**Finding the right biaxial strain in the (001) plane for a chosen strain normal to the plane in W4Te7Se (Pm)**

The goal is a strain normal to the plane of -1.643 % for W4Te7Se (Pm), give or take 0.300 %. The question is what biaxial strain in the (001) plane gets there. We use PBE+D3(BJ) calculations in VASP to find out. Runs were possible at a fixed set of settings only. These were -3, -1.5, +1.5 and +3 %.

At +3 %, the calculation gives -3.093 %. The search tries +1.5 % next and gets -1.767 %. The reason for this choice is simple. The value was too low, and a crystal that is stretched in a plane usually gets thinner across it. The value is within the tolerance. No further runs are needed.